Selecting from films that contain aluminium for a required electron affinity

We look for a crystal with an electron affinity of 3.107 eV, give or take 0.070 eV, among 12 films that contain aluminium. Each candidate is calculated in turn with vdW-DF-cx in SIESTA. The crystal structures had been relaxed with PBE before these calculations. From earlier calculations, the band gap of each candidate is already known. The values are listed below.

```
candidate,crystal structure,film,band gap (eV)
AlBN2(11-20),P3m1,7.1 Å,2.11
TaAlN2O(010),Cc,6.1 Å,1.34
Ga3AlN4(10-10),–,"11 Å, Al at the surface",1.62
AlGa2SbAs2(100),I-4m2,4.2 Å,1.15
ScAl2InO6(001),P2_1/c,7.7 Å,1.25
Al4SiC2(11-20),R-3m,3.6 Å,0.70
Al3Ga2N5(11-20),–,"8 Å, Ga at the surface",2.36
Sc2Al3N5(11-20),–,"8 Å, Sc at the surface",2.30
AlN(11-20),wurtzite,6.3 Å,2.81
Al4InSb5(100),Imm2,6.7 Å,0.20
Al2O3(110),C2/m,11.4 Å,3.18
Al3In2N5(11-20),–,"8 Å, In at the surface",0.96
```

In films that contain aluminium, as earlier results show, the electron affinity mostly decreases as the band gap becomes larger. This served as our guide in the search.

The first candidate is Al4InSb5(100), and its electron affinity comes out as 4.614 eV.

Too high, so we move to a larger band gap. The candidate Ga3AlN4(10-10) has 1.62 eV and gives 3.820 eV.

A linear estimate from the last two results gives a band gap of about 2.90 eV. The closest remaining candidate is AlN(11-20), at 2.81 eV. It gives 3.081 eV.

This crystal therefore meets the requirement, which completes the search after three runs.